Using VASP 6.6.1 and r2SCAN, we look for the biaxial strain in the (100) plane at which the calculated density of YB3O6 (Ibam) equals 3.74 g/cm³, allowing a deviation of 0.01 g/cm³. Only -2.4, -1.2, 0, +1.2 and +2.4 % are available as settings for the runs, and any answer must be chosen from among them.

As a starting point we take 0 %, and the result is 3.68 g/cm³. Since the value is too low and stretching a crystal usually lowers its density, there is no need to test settings on the other side. The next run, at -1.2 %, produces 3.74 g/cm³. That is close enough to the target of 3.74 g/cm³, and the search stops after two runs.